## Finding a target maximum zone-centre phonon frequency without LO shift among crystals that contain titanium

We search 11 crystals that contain titanium for one whose maximum zone-centre phonon frequency without LO shift equals 1377 cm⁻¹ within 20 cm⁻¹. Each candidate in turn gets a calculation with PET-OMat-S in UPET. The following table collects the volume per atom of the candidates, as earlier calculations give it.

| candidate | structure | volume per atom (Å³) |
|---|---|---|
| TiNb2Mo3 | P4/mmm | 16.578 |
| HfTiTa2Si8 | P2 | 14.940 |
| CaTiB4C4 | P4/m | 9.406 |
| Hf2TiNbN4 | Pmmm | 11.033 |
| Ti3GaN4 | Pm-3m | 9.750 |
| HfTiPb2S6 | Amm2 | 24.703 |
| HfTi3N2 | Amm2 | 13.241 |
| ScTiBi2O6 | R3 | 13.281 |
| Ti2InW | P4/mmm | 17.731 |
| TiNbMo2O8 | C2/m | 11.959 |
| TiAl | WC type | 16.620 |

Earlier results for crystals that contain titanium guide the search. In these crystals, the maximum zone-centre phonon frequency without LO shift is mostly lower when the volume per atom is larger.

The first candidate, TiNb2Mo3, gives 260 cm⁻¹. The value falls short, so the search moves to a smaller volume per atom. Ti3GaN4, at 9.750 Å³, returns 547 cm⁻¹. Too low, so we pick a crystal with a smaller volume per atom, namely CaTiB4C4 at 9.406 Å³. It yields 1370 cm⁻¹. The crystal thus fulfils the condition, and the search ends after three runs.